Finding the thickness of a film with (11-20) faces at which GaAlSb2 (R3m) reaches a set ionisation energy

Problem: at which thickness of a film with (11-20) faces does the ionisation energy of GaAlSb2 (R3m) reach 4.97 eV, within 0.02 eV? Calculations with PBE in GPAW answer this. Only the following settings are available: 4.4, 6.6, 8.8 and 11 Å.

At 6.6 Å, the first run gives 4.76 eV. That is too low, and one run alone does not show which way to go, so a second run is made at 8.8 Å. It gives 4.71 eV. Wrong direction: the value moved away from the target, so 4.4 Å is tried on the other side and gives 4.98 eV. Since this lies within the tolerance of the target value, no further runs are needed.